# Finding a crystal with a target density of states near the Fermi level among films that contain titanium

Our target is a density of states near the Fermi level of 0.63 states/eV per atom, with a tolerance of 0.03 states/eV per atom, somewhere among 15 films that contain titanium. We calculate the candidates one by one with PBEsol in Quantum ESPRESSO.

Earlier calculations give the mean nearest-neighbour distance of each candidate, listed in the table below.

```
candidate         crystal structure                    film  mean nearest-neighbour distance (Å)
LaTiO3(001)                    Pnma                   5.5 Å                                2.006
TiNbCu2(110)                   P4mm                   6.6 Å                                2.527
Ti2NbN3(110)                 I4/mmm                   8.6 Å                                2.064
Ti2VCN2(010)                   Immm                   8.3 Å                                1.997
TiMo(010)                         –  9 Å, Ti at the surface                                2.642
TiRh2W(110)                  P4/mmm                   7.9 Å                                2.557
ZrTi3N4(010)                   C2/m                   4.6 Å                                2.043
Hf2Ti2C3N(11-20)               R-3m                   7.9 Å                                2.118
Ti2Pd(100)                   I4/mmm                   6.2 Å                                2.627
TiPtSiGe(100)                     –  7 Å, Pt at the surface                                2.468
TiNi3(0001)                P6_3/mmc                  14.4 Å                                2.454
TiCoO3(0001)                    R-3                   9.2 Å                                1.879
TiVO4(010)                     Cmmm                  13.0 Å                                1.863
HfTiN2(100)                    C2/m                   4.6 Å                                2.065
TiWSi2(100)                    Imm2                   4.6 Å                                2.519
```

For films that contain titanium, earlier results suggest that the density of states near the Fermi level is mostly higher when the mean nearest-neighbour distance is larger. The choice of candidates follows this trend.

First up is TiMo(010), with a result of 1.12 states/eV per atom.

The target lies below this result, so the search continues with Hf2Ti2C3N(11-20), which has a smaller mean nearest-neighbour distance of 2.118 Å. It yields 0.30 states/eV per atom.

The target lies above this result, so the search continues with TiNi3(0001), which has a larger mean nearest-neighbour distance of 2.454 Å. It yields 0.64 states/eV per atom.

That settles it after three runs: this crystal is the one we were looking for.